### Biaxial strain in the (0001) plane as a route to a target volume per atom in Cu6Pt (R-3m)

For Cu6Pt (R-3m), we seek the biaxial strain in the (0001) plane at which the volume per atom comes to 11.984 Å³ within 0.020 Å³, using r2SCAN calculations in VASP 6.6.1. Calculations are available only at -3, -2, -1 and 0 %, so the answer must be chosen from these settings.

In the first run, at 0 %, the value obtained is 12.276 Å³.

The value so far is too high. Since stretching a crystal usually gives it more volume, the next run uses -2 %, which gives 11.985 Å³. The target of 11.984 Å³ is thereby reached within the tolerance, after two runs in total.